Selection of a crystal with a target minimum direct gap from crystals that contain scandium

The target is a minimum direct gap of 2.93 eV, within 0.08 eV, among 10 crystals that contain scandium. The minimum direct gap is obtained for one candidate at a time from PBEsol calculations in GPAW. Earlier calculations provide the formation energy for each candidate, as given in the following table.

| candidate | formation energy (eV/atom) |
|---|---|
| ScInB2S6 (R-3) | -0.78 |
| ScAl3N4 (Pm-3m) | -1.38 |
| LaScO3 (cubic perovskite) | -3.41 |
| CaScPbBiO6 (F-43m) | -1.99 |
| YSc3AlN5 (Cm) | -1.77 |
| LiScS2 (R-3m) | -1.85 |
| Sc2GeSnSb2S8 (C222) | -0.82 |
| YSc2In3N6 (P3m1) | -0.90 |
| NaScSi2O6 (C2/c) | -2.93 |
| ScInCu2O4 (P2/m) | -1.75 |

Earlier results for crystals that contain scandium show that those with a higher formation energy mostly have a smaller minimum direct gap. This guides the choice of candidates.

The search begins with YSc2In3N6, which gives 1.55 eV.

Since the value is too low, a candidate with a lower formation energy follows, namely CaScPbBiO6 with -1.99 eV/atom. The calculation gives 2.31 eV.

A straight line through the last two results puts the target at a formation energy of about -2.88 eV/atom. NaScSi2O6 comes nearest among those left, at -2.93 eV/atom. It gives 5.22 eV.

The search ends here without a match. Taken together with the guiding rule, the results so far place the formation energy of the wanted crystal between -2.93 eV/atom and -1.99 eV/atom, yet none of the untried candidates falls in this interval. The closest result, obtained after three runs, was that of CaScPbBiO6, at 2.31 eV.